The aim is to find the thickness of a film with (001) faces at which W (bcc) has a density of states near the Fermi level of 1.952 states/eV per atom, to within 0.060 states/eV per atom. The runs use LDA in FLEUR. The geometries used here had been relaxed with PBE first. Only a fixed set of settings can be run here: 4.8, 9.6, 14.3 and 19.1 Å.

Run one is at 19.1 Å and yields 0.722 states/eV per atom. Too low on the first run, at the edge of the range. Only one direction is left to search. With 14.3 Å, the result is 0.813 states/eV per atom. That was the right way, though not far enough. A run further on, at 9.6 Å, gives 0.983 states/eV per atom. The direction is right but the step was too short. Going further, to 4.8 Å, gives 1.927 states/eV per atom. That is within the tolerance, so the search stops here.